Tuning the gap between filled and empty levels of Si3GeO8 (C2/m) by share of O replaced by N

At what share of O replaced by N does the gap between filled and empty levels of Si3GeO8 (C2/m) reach 2.9 eV, within 0.1 eV? Calculations with HSE06@PBE in GPAW 26.7.0 were used to find out. The crystal structures were relaxed beforehand with PBEsol, a different method from the one used for the values here. Calculations are available only at the following settings: 0, 4.17, 6.25 and 12.5 %.

The search begins at 4.17 %, which gives 3.1 eV. That is too high, and one run alone does not show which way to move, so a second run was made at 6.25 %. It gives 2.9 eV. That is close enough to the target of 2.9 eV, and the search ends.